We search 15 crystals that contain titanium for a formation energy of -3.0129 eV/atom, allowing 0.1000 eV/atom. The candidates are calculated one after another with PBE, using GPAW 26.7.0.

From earlier calculations we know the mean nearest-neighbour distance of each candidate. These values are collected below.

| candidate | structure | mean nearest-neighbour distance (Å) |
|---|---|---|
| Ti3Ge3SnC | Cm | 2.278 |
| TiSn3S8 | R-3m | 2.525 |
| HfTiO4 | I-4m2 | 2.000 |
| SrCaTi2O6 | P4/mmm | 2.112 |
| TiAl4W | Amm2 | 2.693 |
| TiPd2PtSi4 | Pm | 2.493 |
| Ti2TaCo8Mo | P3m1 | 2.463 |
| Zr2TiPdSi4 | Pm | 2.525 |
| TiNb2C | P6_3/mmc | 2.387 |
| BaSrHfTiO6 | I-4 | 2.161 |
| ZrTiGe2 | Amm2 | 2.670 |
| TiNb | R-3m | 2.938 |
| HfTiCo4Ge4 | Cmmm | 2.426 |
| HfTiO4 | Pc | 1.935 |
| ZrTi3O8 | I-42m | 1.907 |

For crystals that contain titanium, earlier results show that mean nearest-neighbour distance and formation energy mostly rise together: a larger mean nearest-neighbour distance usually means a higher formation energy. The choice follows from this.

We begin with HfTiO4 (I-4m2). Its formation energy comes out as -3.2180 eV/atom.

To bring the value up, we pick a crystal whose mean nearest-neighbour distance is larger: SrCaTi2O6, at 2.112 Å. The result is -3.0896 eV/atom.

Its value matches the target of -3.0129 eV/atom within the tolerance, and the search stops after two runs.